Calculations with PBE+D3(BJ) in VASP 6.6.1 were run on 8 crystals of space group P2, one at a time, to find one whose band gap reached 2.47 eV within 0.10 eV.

For each candidate the mean nearest-neighbour distance had been calculated before. The table gives these values.

```
candidate   mean nearest-neighbour distance (Å)
Ta2AlBiSe8                                2.573
TeSe5                                     2.490
LaTaCl8                                   2.427
Ta2GaBiSe8                                2.545
Ta2InBiSe8                                2.618
TaGaCl8                                   2.242
HfSnCl8                                   2.389
ZrTiI8                                    2.716
```

Previous results for crystals of space group P2 had shown that the band gap was mostly smaller where the mean nearest-neighbour distance was larger. This was used to pick candidates. First candidate: Ta2InBiSe8. Its band gap came out as 0.00 eV. The last result was below the target. Next was TaGaCl8, chosen for its smaller mean nearest-neighbour distance of 2.242 Å, and it gave 2.77 eV. The last result was above the target. Next was LaTaCl8, chosen for its larger mean nearest-neighbour distance of 2.427 Å, and it gave 2.11 eV. Too low, so a crystal with a smaller mean nearest-neighbour distance was taken next: HfSnCl8 (mean nearest-neighbour distance 2.389 Å). It gave 2.43 eV. That matched the target of 2.47 eV within the tolerance, and the search among crystals stopped here.